The goal is to find the share of P replaced by As that brings the volume per atom of CdGeP2 (I-42d) to 22.72 Å³, with a tolerance of 0.10 Å³. Each run is a PBEsol calculation in the unnamed code. In this exercise, calculations are limited to 0, 25, 50, 75 and 100 %.

The first run, at 50 %, gives 23.48 Å³. The value lies above the target, and one run alone does not show the direction. So we also calculate at 0 % and get 22.12 Å³. A linear estimate based on the last two runs points to about 22 %. We take the nearest available setting, 25 %, which gives 22.78 Å³. This lies within the tolerance of the target, so no further runs are needed.